Sought here is the biaxial strain in the (001) plane that gives TaW4 (C2/m) a volume per atom of 16.201 Å³ within 0.040 Å³. The values come from PBEsol in GPAW 26.7.0. Runs are possible only at -2.4, -1.2, 0, +1.2 and +2.4 %.

Starting at -1.2 % yields 15.795 Å³. Next is 0 %, chosen because stretching a crystal usually gives it more volume and the value so far is too low. It gives 16.005 Å³. Drawing a straight line through the last two points puts the target near +1.1 %, so +1.2 % comes next and gives 16.223 Å³. This falls within the tolerance, so the search for 16.201 Å³ ends with three runs.